# Crystals with the Heusler structure that contain antimony: selection of a candidate by formation energy

Which of 14 crystals with the Heusler structure that contain antimony has a formation energy of −0.28 eV/atom, to within 0.03 eV/atom? To answer this, candidates are calculated one after another with PBEsol in VASP.

The candidates and their volume per atom, as known from earlier calculations, are given in the table below.

```
candidate  volume per atom (Å³)
Li2CdSb                  18.791
Ca2HgSb                  26.933
KLi2Sb                   22.639
Li2TlSb                  20.951
CuSnSb2                  22.697
CsNa2Sb                  31.865
Li2CuSb                  15.259
InNi2Sb                  15.648
Mg2AgSb                  20.919
Ni2AuSb                  14.469
Ca2AgSb                  25.736
NaAg2Sb                  19.976
FeNi2Sb                  12.983
MnPd2Sb                  16.125
```

The choice of candidates is guided by earlier results for crystals with the Heusler structure that contain antimony, in which a larger volume per atom mostly accompanies a lower formation energy.

1. For Ca2AgSb, the first candidate, the formation energy comes out as −0.69 eV/atom.
2. This is too low, so a crystal with a smaller volume per atom is taken next. The choice is Li2CdSb, with a volume per atom of 18.791 Å³, and it gives −0.41 eV/atom.
3. Drawing a straight line through the two most recent results, one expects the target at a volume per atom of roughly 15.567 Å³. Among those left, InNi2Sb (15.648 Å³) is nearest, and its result is 0.01 eV/atom.
4. A straight line through the last two results puts the target at a volume per atom of about 17.818 Å³. Of the remaining candidates, MnPd2Sb comes closest, at 16.125 Å³, and gives −0.29 eV/atom.

Accordingly, this is the crystal sought, and the search is concluded.